The question considered here is which of 11 crystals that contain molybdenum has a volume per atom of 13.9 Å³, within 0.2 Å³. The volume per atom is calculated for one candidate at a time with PET-OMat-S in UPET 0.3.1.

The mean atomic mass is already known for each candidate and is listed below:

```json
[
  {"candidate": "W2Mo2Si7Ge (P4mm)", "mean atomic mass (u)": 69.1},
  {"candidate": "TiMo5 (P2/m)", "mean atomic mass (u)": 87.9},
  {"candidate": "W2Mo3N5 (P-6m2)", "mean atomic mass (u)": 72.6},
  {"candidate": "Ta3Ga2Mo3C4 (P3m1)", "mean atomic mass (u)": 84.8},
  {"candidate": "CoIrW2Mo4 (Pm)", "mean atomic mass (u)": 125.3},
  {"candidate": "ZrMo (CsCl type)", "mean atomic mass (u)": 93.6},
  {"candidate": "Nb3Co2Mo (Fmm2)", "mean atomic mass (u)": 82.1},
  {"candidate": "RuWMoO9 (P4mm)", "mean atomic mass (u)": 43.7},
  {"candidate": "ZnFeCuMo (P4mm)", "mean atomic mass (u)": 70.2},
  {"candidate": "TaNbMo6 (P4/mmm)", "mean atomic mass (u)": 106.2},
  {"candidate": "IrRu2MoO8 (Cmm2)", "mean atomic mass (u)": 51.5}
]
```

Earlier results for crystals that contain molybdenum show that those with a higher mean atomic mass mostly have a larger volume per atom. This guides the choice of candidates.

The search begins with ZrMo. Its volume per atom is calculated to be 18.6 Å³. The value lies above the target. The search therefore turns to RuWMoO9, whose mean atomic mass of 43.7 u is lower, and obtains 13.8 Å³. This value agrees with the target of 13.9 Å³ within the tolerance, so this crystal is the one sought.